# Screening crystals of space group P-4m2 that contain oxygen for a target Young's modulus

Sought among 10 crystals of space group P-4m2 that contain oxygen: a Young's modulus of 114 GPa, within 5 GPa. Candidates are calculated one at a time with MACE-MPA-0 in MACE. The formation energy of the candidates, from earlier calculations:

```
candidate      formation energy (eV/atom)
Zn2SeO                             -1.027
Cu2SeO                             -0.342
MgZnO2                             -2.165
Cs2K3CuTeO2                        -1.094
Zn3CdO4                            -1.446
Hf4Si2GeSnO16                      -2.985
Cu2SO                              -0.378
ZrHfSn2O8                          -2.646
La5Y3H8O8                          -2.353
TlCuO2                             -0.631
```

Earlier results for crystals of space group P-4m2 that contain oxygen show that a higher formation energy mostly goes with a lower Young's modulus. This guides the choice of candidates.

First candidate: Zn2SeO, 75 GPa. Since the target is undershot, the next candidate is Zn3CdO4, whose formation energy is lower at -1.446 eV/atom, and it returns 89 GPa. A straight line through the last two results puts the target at a formation energy of about -2.194 eV/atom. Nearest among those left is MgZnO2 (-2.165 eV/atom), giving 117 GPa. Match found after three runs: this crystal meets 114 GPa within tolerance.